# Adjusting biaxial strain in the (0001) plane to reach a chosen in-plane stress in GaS (R-3m)

This search varies the biaxial strain in the (0001) plane for GaS (R-3m). The target in-plane stress is −4.0 GPa, within 0.4 GPa. Each run is a calculation with LDA in CP2K. The choice of setting is limited to -2.4, -1.2, +1.2 and +2.4 %.

Start at +1.2 %. The run gives 1.7 GPa. The value is too high. We know that more stretching needs more tensile stress. So we move to −2.4 %. The result is −3.9 GPa. This matches −4.0 GPa within the tolerance. The search stops after two runs.